Among 13 crystals that contain scandium, the search is for one with an elastic constant C12 of 98.07 GPa within 6.00 GPa, using LDA calculations in VASP, one candidate at a time.

Earlier calculations give the volume per atom of each candidate, as listed below.

```
candidate          volume per atom (Å³)
ScAlO3 (R3c)                      9.499
ScAs (rock salt)                 19.308
ScAlBi2O6 (R3)                   11.895
MgSc (CsCl type)                 21.715
Sc3InN4 (Pm-3m)                  11.291
ScAlN2 (P4/mmm)                   9.728
ScInCu2O4 (P-3m1)                12.747
YSc2GaN4 (P4/mmm)                11.475
Sc2AlInO6 (R3)                   10.699
Sc3AlSi (Pm-3m)                  23.234
ScAlO3 (R-3)                      9.784
ScGaIn2O6 (R3)                   11.381
Sc2SeO2 (I4/mmm)                 14.036
```

In earlier results for crystals that contain scandium, the elastic constant C12 is mostly lower where the volume per atom is larger. This is used to choose the next candidate.

1. First in line is Sc3AlSi, whose elastic constant C12 is 8.23 GPa.
2. This is too low, so a crystal with a smaller volume per atom is next: Sc2SeO2, with 14.036 Å³. It gives 69.27 GPa.
3. Linear estimation from the last two results suggests a volume per atom of about 9.696 Å³. With 9.728 Å³, ScAlN2 is the nearest candidate left. It yields 76.37 GPa.
4. Too low. Next comes ScAlO3 (R3c), whose volume per atom is smaller, at 9.499 Å³, and its result is 195.17 GPa.

Based on the results so far and the selection rule, the crystal sought should have a volume per atom between 9.499 Å³ and 9.728 Å³. None of the candidates not yet tried lies there, so the search closes after four runs without a match. The closest computed value belonged to ScAlN2: 76.37 GPa.